At which biaxial strain in the (001) plane does the band gap of PbS (rock salt) reach 0.573 eV, within 0.020 eV? Calculations with G0W0@PBE in ABINIT are used to find out. For the record, r2SCAN was used to relax the crystal structures before these values were calculated. Runs can be done only at -1.5, 0, +1.5 and +3 %, and at no other settings.

The first run, at +1.5 %, gives 0.811 eV. This is too high, and the right direction is not yet known. At -1.5 %, the second run gives 0.562 eV. This result is within tolerance, and the search is done.